Among 12 crystals that contain lutetium, we look for one whose maximum zone-centre phonon frequency without LO shift equals 390.89 cm⁻¹, within 20.00 cm⁻¹, calculating one candidate after another with PBE in Quantum ESPRESSO. From earlier calculations, the mean nearest-neighbour distance of every candidate is already known:

| candidate | structure | mean nearest-neighbour distance (Å) |
|---|---|---|
| LuScO3 | P3m1 | 2.151 |
| LuAl2BiO6 | Fm-3m | 2.021 |
| LuSc3N | Pm-3m | 2.497 |
| LuTaO4 | I-4m2 | 2.011 |
| LuAlO3 | R3c | 1.943 |
| Lu2InN3 | Immm | 2.340 |
| LuF3 | P-3m1 | 2.191 |
| Lu2O3 | P-3m1 | 2.203 |
| LuScAl2O6 | Fm-3m | 1.979 |
| LuTaO4 | P-4m2 | 2.062 |
| Cs2LiLuCl6 | Fm-3m | 2.825 |
| LuBiO3 | P3m1 | 2.287 |

Earlier results for crystals that contain lutetium show that those with a larger mean nearest-neighbour distance mostly have a lower maximum zone-centre phonon frequency without LO shift. This guides the choice of the next candidate.

First, we calculate Cs2LiLuCl6 and obtain 268.98 cm⁻¹.

To bring the result up toward the target, we choose a smaller mean nearest-neighbour distance: LuSc3N with 2.497 Å, giving 300.60 cm⁻¹.

Too low, so we turn to Lu2InN3, whose mean nearest-neighbour distance of 2.340 Å is smaller. It gives 517.74 cm⁻¹.

After three runs, the search stops without a crystal that meets the target of 390.89 cm⁻¹. The trend in the results and the guiding rule point to mean nearest-neighbour distance between 2.340 Å and 2.497 Å. No remaining candidate lies in that interval. LuSc3N comes closest, with 300.60 cm⁻¹.